### Which of the films that contain indium has the required surface energy?

Among 12 films that contain indium, which one has a surface energy equal to 0.8 J/m², to within 0.1 J/m²? We answer this by calculating the surface energy of candidates in turn, using PBE in VASP.

For each candidate the mean nearest-neighbour distance has been calculated before, and the values are listed in the table.

| candidate | crystal structure | film | mean nearest-neighbour distance (Å) |
|---|---|---|---|
| Ba2InBi(010) | Amm2 | 8.0 Å | 3.353 |
| Sc3InN4(11-20) | R-3m | 6.5 Å | 2.102 |
| SrIn2Pt(001) | Cmcm | 12.0 Å | 2.886 |
| GaInP2(11-20) | R3m | 6.1 Å | 2.412 |
| GaInN2(11-20) | R-3m | 7.9 Å | 2.111 |
| In5SbAsP3(11-20) | R3m | 8.7 Å | 2.610 |
| GaInAs2(11-20) | P3m1 | 4.2 Å | 2.483 |
| Sc4InN5(010) | Immm | 6.8 Å | 2.224 |
| NbInO4(001) | P2/c | 10.4 Å | 1.946 |
| Sc5InN6(010) | C2/m | 14.5 Å | 2.168 |
| Sc3In2N5(100) | C2/m | 14.0 Å | 2.199 |
| InBi(100) | P4/nmm | 7.5 Å | 3.253 |

We are guided by earlier results for films that contain indium: within this group, a larger mean nearest-neighbour distance mostly goes with a lower surface energy.

Starting with Sc3In2N5(100), the calculation gives 2.1 J/m².

Since the value is too high, we choose SrIn2Pt(001), with a larger mean nearest-neighbour distance of 2.886 Å, and obtain 0.8 J/m².

With this result we have found the crystal sought, and the search ends.